To find where the density of ReWSe4 (P2_1/m) comes to 10.253 g/cm³, within 0.040 g/cm³, we vary the pressure and calculate each setting with PBE+D3(BJ) in VASP. We can compute the crystal only at 0, 2, 4 and 6 GPa.

We start at 0 GPa and obtain 9.395 g/cm³. So far the result is too low, and physics points the way: pressure raises the density. The search therefore tries 2 GPa and obtains 9.745 g/cm³.

A straight line through the last two runs reaches the target at about 4.9 GPa. The nearest available setting is 4 GPa, and it gives 10.015 g/cm³. Fitting a straight line to the last two runs, we expect the target at about 5.8 GPa. The run at 6 GPa, the nearest setting, returns 10.246 g/cm³. This one is within the tolerance, and the search finishes.